Calculations with rev-vdW-DF2 in VASP determine the pressure at which the lattice parameter c of BSbN2 (Pmmn) comes to 7.2478 Å, within 0.0100 Å. The available settings are limited to 0, 1.5, 3 and 4.5 GPa.

The run at 4.5 GPa comes first and gives 7.0126 Å.

So far the value was too low. The next setting, 1.5 GPa, lies on the side indicated by the fact that pressure usually shortens the lattice parameters. Its result was 7.1434 Å.

By a straight line through the two latest values, the target lies at about −0.9 GPa. At 0 GPa, the nearest setting, the result is 7.2441 Å.

The value is close enough to the target, so no further run is needed. The search took three runs.

Below, each run appears in the order in which it was made.

```
pressure (GPa)   c (Å)
4.5             7.0126
1.5             7.1434
0               7.2441
```